I am searching for the biaxial strain in the (001) plane that brings the minimum direct gap of SiGe3O8 (Cmmm) to 4.161 eV, within 0.009 eV. Each run is an HSE06@PBE calculation in GPAW. Before these runs, the structures were relaxed with r2SCAN. I can only run the calculations at 0, +0.5, +1 and +1.5 %.

First setting tried: 0 %. Result: 4.284 eV. My starting point was already at the end of the range, and the result there was too high. That leaves only one direction to go, so the next run was +0.5 %, which gave 4.221 eV.

Drawing a straight line through the last two points puts the target near +0.98 %. At +1 %, the nearest available, the result is 4.162 eV. This is within tolerance, so the search ends after three runs.